### Pressure as a control on the minimum direct gap of P3N5 (Imm2)

Using revTPSS in VASP, we searched for the pressure giving a minimum direct gap of 3.38 eV for P3N5 (Imm2), to within 0.01 eV. Before these calculations, the crystal structures were relaxed with PBEsol. Runs were possible only at 0, 2, 4 and 6 GPa.

The search began at 0 GPa, with a result of 3.41 eV. Because the first run, at an extreme setting, already gave a value that was too high, the search could only move in one direction. 2 GPa came next and gave 3.38 eV. This was within the tolerance, and the search ended after two runs.